Target for Li4ZnIn2Co (R3m): an in-plane stress of 0.442 GPa, within 0.090 GPa. I change the biaxial strain in the (10-10) plane and calculate each setting with CHGNet 0.3.0 in the chgnet package. For this, I am restricted to runs at -1.6, -0.8, +0.8 and +1.6 %.

Starting at -1.6 %, I get -0.829 GPa.

The current value is too low, and more stretching needs more tensile stress. That points me to +0.8 %, which came out at 0.423 GPa.

That matches 0.442 GPa within tolerance. Done.